Calculations with SevenNet-l3i5 in SevenNet 0.13.0 are used to find which of 12 crystals of four elements has a maximum zone-centre phonon frequency without LO shift of 546.08 cm⁻¹. Candidates are taken one by one, and a deviation of up to 20.00 cm⁻¹ is accepted.

The mean atomic mass is already known for every candidate:

| candidate | structure | mean atomic mass (u) |
|---|---|---|
| YTi2Al3O9 | Cmmm | 27.3 |
| NiPt2IrGe2 | P-4m2 | 131.1 |
| Zr2HfSiO8 | P2/m | 43.1 |
| Ba2SnPbO6 | I4/m | 69.7 |
| Ga2In2SbN3 | P1 | 66.6 |
| Li3Bi2PS6 | P-3m1 | 55.2 |
| HfGe2SnO6 | P4/mmm | 53.8 |
| Sr3MgNb2O9 | P-3m1 | 41.1 |
| ScAlSiO | R-3m | 29.0 |
| Cs4NbAlBr12 | R-3m | 89.5 |
| Ga4SbAs2P | R3m | 72.7 |
| BaHfFe2O6 | R3 | 52.4 |

The search relies on a trend seen in earlier results for crystals of four elements. Those with a higher mean atomic mass mostly have a lower maximum zone-centre phonon frequency without LO shift. For a start, ScAlSiO is taken. Its maximum zone-centre phonon frequency without LO shift is 714.41 cm⁻¹. That is too high, so the next candidate has a higher mean atomic mass: BaHfFe2O6, with 52.4 u. It gives 643.86 cm⁻¹. The last two results, on a straight line, point to a mean atomic mass of about 84.8 u. Among those left, Cs4NbAlBr12 is closest with 89.5 u. Its result is 260.65 cm⁻¹. A straight line through the last two results puts the target at a mean atomic mass of about 61.9 u. Of the remaining candidates, Ga2In2SbN3 comes nearest, with 66.6 u, and gives 549.47 cm⁻¹. This crystal is the one that was looked for, and the search ends after four runs.